Band gap of KNaH2S2 (Pm) as a function of share of S replaced by Se

At which share of S replaced by Se does the band gap of KNaH2S2 (Pm) reach 3.037 eV, within 0.030 eV? This is determined by calculations with r2SCAN in VASP. No settings other than 0, 25, 50, 75 and 100 % were considered in the calculations.

A first run is made at 0 %. It gives 3.675 eV. The extreme setting used first gave too high a value. Consequently, only the settings on one side were left to be tried, and the run with 50 % followed, yielding 3.214 eV.

The target is estimated at about 69 % by a straight line through the two latest runs. The nearest setting that can be used is 75 %, and it gives 3.141 eV. The last step was in the right direction but insufficient, so the search is continued at 100 %, where 3.034 eV is obtained. This value lies within the tolerance, so the search was concluded after four runs.